The task here is to find, among 13 crystals of three elements, a crystal whose density is 4.87 g/cm³ within 0.40 g/cm³. Each candidate is calculated in turn with PBEsol in GPAW. For every candidate we already know the mean atomic mass, as given in the following table.

| candidate | mean atomic mass (u) |
|---|---|
| VAl2Ge (P4/mmm) | 44.38 |
| AlIn7As8 (Pmm2) | 89.38 |
| NbCo2Ag (Pm-3m) | 79.66 |
| Y2Si2O7 (C2/m) | 31.45 |
| Ga2PtRh (P4/mmm) | 109.36 |
| WMoO6 (P4/n) | 46.97 |
| ZrTi3Si8 (Pmm2) | 38.29 |
| OsAsS (P2_1/c) | 99.07 |
| LuAuSi (P-6m2) | 133.34 |
| Ga5SbAs4 (Cm) | 77.01 |
| Al2AsP (Imm2) | 39.96 |
| Ta2GeC (R-3m) | 111.64 |
| MgGaIn (I-4m2) | 69.62 |

The search is guided by a trend seen in earlier results for crystals of three elements, namely that those with a higher mean atomic mass mostly also have a higher density.

1. For Ga2PtRh, the first candidate, the calculation yields 12.82 g/cm³.
2. The result lies above the target, and we therefore turn to a crystal with a lower mean atomic mass: ZrTi3Si8, whose mean atomic mass is 38.29 u. It gives 4.36 g/cm³.
3. From a straight line through the two latest results, the target should be near a mean atomic mass of 42.57 u. The nearest candidate left is VAl2Ge, at 44.38 u, with a result of 5.01 g/cm³.

This value lies within the tolerance of the target, so this crystal is the one we were looking for.